# Strain along [0001] under uniaxial stress as a control on the mean nearest-neighbour distance of Sc2GaInO6 (P-3m1)

Which strain along [0001] under uniaxial stress gives Sc2GaInO6 (P-3m1) a mean nearest-neighbour distance of 2.086 Å, within 0.001 Å? We answer this with PBE calculations in VASP. We restrict the search to -1.5, -0.75, 0, +0.75 and +1.5 %, since these are the only settings at which a run is possible.

We begin at −0.75 %, which gives 2.082 Å. So far the result is too low. We know that stretching a crystal usually moves its atoms apart. This points us to 0 %, and the run there gives 2.086 Å. We are now within the tolerance, so no further run is needed. The search takes two runs in total.